Which of the crystals of two elements has the elastic constant C44 we want

We look for a crystal with an elastic constant C44 of 69.95 GPa, within 2.00 GPa, among 12 crystals of two elements, calculating one candidate after another with PBE+D4 in VASP 6.6.1.

The table that follows sets out the volume per atom for each candidate, taken from earlier calculations.

| candidate | structure | volume per atom (Å³) |
|---|---|---|
| GaP | zinc blende | 20.038 |
| CsBr | rock salt | 48.628 |
| MgI2 | CdI2 type | 33.669 |
| MgBr2 | CdI2 type | 26.665 |
| AlSb | zinc blende | 29.130 |
| GaAs | zinc blende | 22.716 |
| AlAs | wurtzite | 22.767 |
| AlP | zinc blende | 20.237 |
| CsI | rock salt | 57.671 |
| GaAs | wurtzite | 22.710 |
| InP | zinc blende | 25.554 |
| MgCl2 | CdI2 type | 22.348 |

For crystals of two elements, past results indicate that the volume per atom and the elastic constant C44 tend to move in opposite directions. A larger volume per atom therefore points to a lower elastic constant C44, which informs the next choice. The search opens with GaAs (zinc blende), and the result is 55.39 GPa. To bring the value up, the next choice has a smaller volume per atom: GaP, at 20.038 Å³, giving 68.65 GPa. This crystal is the one the search set out to find.